Using RPBE in SIESTA, we calculate the effective electron mass of 13 crystals that contain indium in sequence until one reaches 0.119 mₑ within 0.010 mₑ. The structures used here were obtained from an earlier relaxation with PBEsol. Below, each candidate is given with its minimum direct gap from prior calculations.

| candidate | structure | minimum direct gap (eV) |
|---|---|---|
| Al3InO6 | Cm | 3.5 |
| ScGa3In2N6 | P3m1 | 0.9 |
| YGa3In2N6 | P3m1 | 0.8 |
| InGaZnO4 | R3m | 1.5 |
| AlInO3 | R3c | 2.6 |
| AlGa2In2N5 | R3m | 0.7 |
| AlInO3 | Cc | 2.5 |
| GaInCdO4 | R3m | 0.9 |
| Y3Sc2InN6 | Cm | 1.0 |
| Sc2InBN4 | Cm | 1.1 |
| AlGa4InP6 | R3 | 1.5 |
| Al2Ga3InN6 | Cm | 2.0 |
| ScGaInN3 | P3m1 | 1.9 |

The choice of the next candidate follows a trend seen in earlier results for crystals that contain indium: a larger minimum direct gap mostly accompanies a larger effective electron mass.

The search begins with AlInO3 (Cc). Its calculated effective electron mass is 0.390 mₑ. Too high: the next candidate needs a smaller minimum direct gap. AlGa2In2N5, at 0.7 eV, yields 0.111 mₑ. This is the crystal sought, and the search ends after two runs.